# A wanted ionisation energy among films with (10-10) faces

The question is which of 11 films with (10-10) faces comes within 0.2 eV of an ionisation energy of 6.4 eV. Calculations with PBEsol in GPAW check one candidate at a time. The table lists the band gap of every candidate, taken from earlier calculations.

<table>
<tr><th>candidate</th><th>crystal structure</th><th>film</th><th>band gap (eV)</th></tr>
<tr><td>Cs2ScCoBr6(10-10)</td><td>P-3m1</td><td>13.1 Å</td><td>0.865</td></tr>
<tr><td>Ca2PbF6(10-10)</td><td>P-3m1</td><td>6.8 Å</td><td>4.627</td></tr>
<tr><td>InSb(10-10)</td><td>wurtzite</td><td>4.0 Å</td><td>1.134</td></tr>
<tr><td>SnO2(10-10)</td><td>P3_121</td><td>10.6 Å</td><td>1.283</td></tr>
<tr><td>Sc2GaInO6(10-10)</td><td>P-3m1</td><td>8.7 Å</td><td>2.026</td></tr>
<tr><td>MgS(10-10)</td><td>P6_3mc</td><td>10.4 Å</td><td>2.444</td></tr>
<tr><td>AlSb(10-10)</td><td>wurtzite</td><td>3.8 Å</td><td>1.911</td></tr>
<tr><td>Zn3Te2Se(10-10)</td><td>–</td><td>11 Å, Se at the surface</td><td>1.526</td></tr>
<tr><td>CaMgO2(10-10)</td><td>R-3m</td><td>5.5 Å</td><td>2.237</td></tr>
<tr><td>Na3Bi(10-10)</td><td>P6_3/mmc</td><td>4.7 Å</td><td>0.229</td></tr>
<tr><td>LuF3(10-10)</td><td>P-3m1</td><td>6.7 Å</td><td>6.571</td></tr>
</table>

Earlier results for films with (10-10) faces show a trend: the band gaps and ionisation energies mostly rise together. This trend steers the choice of the next candidate. For CaMgO2(10-10), the first candidate, the calculation gives 4.5 eV. Since the value is too low, we choose Ca2PbF6(10-10), whose band gap is larger at 4.627 eV. Its result is 6.8 eV. That is too high, so the next candidate has a smaller band gap: MgS(10-10), at 2.444 eV. It gives 6.1 eV. No candidate is left to try in the range that matters. The rule guiding the search, together with the results so far, puts the band gap of the wanted crystal between 2.444 eV and 4.627 eV. The closest value so far is 6.1 eV, for MgS(10-10). The search ends here.